Searching crystals that contain oxygen for a target elastic constant C11

Using rVV10 in VASP, we calculate the elastic constant C11 of 8 crystals that contain oxygen one by one until one reaches 87 GPa, within 7 GPa.

The table below lists the volume per atom of each candidate, taken from earlier calculations.

```
candidate         structure  volume per atom (Å³)
SnPbO3     cubic perovskite                 14.14
PbZrO3     cubic perovskite                 14.78
SnO                  P4/nmm                 18.70
ZnSnO2                 P4mm                 17.35
MgH2O2                P-3m1                  8.11
GeO                  P4/nmm                 15.02
NiH2O2                P-3m1                  7.84
MgSnO2                 P4mm                 18.00
```

For crystals that contain oxygen, previous results suggest a simple guide: where the volume per atom is larger, the elastic constant C11 is mostly lower. The candidates are picked with this in mind.

The first candidate is NiH2O2, with an elastic constant C11 of 170 GPa. The value is too high. A larger volume per atom should help, so SnPbO3 (14.14 Å³) is next. Its result is 271 GPa. With SnPbO3 the value moved away from the target. The volume per atom is a useful guide but not a complete one, so we continue. Since the result lies above the target, we turn to a crystal with a larger volume per atom. This is MgSnO2, at 18.00 Å³, and it gives 101 GPa. The last two points, on a straight line, reach the target at a volume per atom near 18.32 Å³. The nearest candidate still untried is SnO (18.70 Å³), which gives 90 GPa. This crystal meets the target of 87 GPa, and the search stops after four runs.